Adjusting biaxial strain in the (100) plane to reach a target volume per atom for In4Cu3 (I4/mmm)

Using PBEsol in the unnamed code, I search for the biaxial strain in the (100) plane that gives In4Cu3 (I4/mmm) a volume per atom of 19.04 Å³, with a tolerance of 0.04 Å³. The workflow only runs at a fixed set of settings, so I can choose among -1.5, 0, +1.5 and +3 % and no other values.

Starting at 0 %, I get 18.75 Å³. The value so far is too low. Since stretching a crystal usually gives it more volume, I moved to +3 %, which gave 19.33 Å³. A linear estimate from the last two runs puts the target near +1.5 %, so I run at +1.5 %, the closest setting available. It gives 19.02 Å³. This result is close enough to the target of 19.04 Å³, and I end the search after three runs.